The goal is to find the pressure at which the density of Al7NiPt2Ru4 (P4mm) comes to 9.64 g/cm³, give or take 0.03 g/cm³. The tool for this is r2SCAN, run in GPAW. Runs were possible at a fixed set of values, namely 0, 4, 8 and 12 GPa.

We start at 0 GPa. The result is 9.21 g/cm³. The result is too low. Basic physics says that pressure raises the density. This makes 8 GPa the sensible next setting. It returns 9.55 g/cm³. That was the right direction, just too short a step. So we push on to 12 GPa. The result is 9.70 g/cm³. The search stops here with no setting that fits. Neighbouring settings 8 GPa and 12 GPa give results on either side of 9.64 g/cm³. Neither is within the tolerance. Setting 12 GPa comes closest, with 9.70 g/cm³. Linear interpolation puts the target at around 10.4 GPa.